Determination of the biaxial strain in the (0001) plane that gives SiGe7Sn4 (P3m1) a prescribed strain normal to the plane

The strain normal to the plane of SiGe7Sn4 (P3m1) depends on the biaxial strain in the (0001) plane. The setting at which it reaches 1.072 %, within 0.090 %, is located here by calculations with PET-OMAD-S in UPET. It should be understood that results can be obtained solely at -1.6, -0.8, +0.8 and +1.6 %.

At +1.6 %, the starting point, the result is −0.864 %. The next run uses +0.8 % and gives −0.431 %. This setting was chosen because the value so far was too low, and a crystal that is stretched in a plane usually gets thinner across it. A linear estimate from the last two results places the target near −1.98 %. The run is therefore made at −1.6 %, the closest setting available, and yields 1.014 %. The result is thus close enough to the target, and the search is complete after three runs.